What biaxial strain in the (010) plane puts the mean nearest-neighbour distance of In5Sb2As2P (Cm) at 2.598 Å? Within 0.002 Å is good enough. We try settings one by one with PBEsol in VASP. Runs are possible at -3.6, -2.4, -1.2 and 0 %. That's the full list.

At 0 %, the result is 2.639 Å. That's our starting point.

So far the value is too high. We know that stretching a crystal usually moves its atoms apart. So the next setting is −2.4 %. It gives 2.612 Å.

Draw a straight line through the last two runs. It hits the target at about −3.6 %. The nearest setting we can use is −3.6 %. There we get 2.599 Å.

That is within the tolerance. We stop here.